The question is which biaxial strain in the (001) plane brings the strain normal to the plane of Co3NiSi8 (C2/m) to -0.525 %, within 0.100 %. Calculations with PBEsol in VASP answer it. The set of possible settings is limited to -1, -0.5, +0.5 and +1 %.

The first run, at +1 %, gives -1.002 %.
So far the result is too low. Since a crystal that is stretched in a plane usually gets thinner across it, the next setting is +0.5 %. It gave -0.512 %.
This is within the tolerance. The search ends.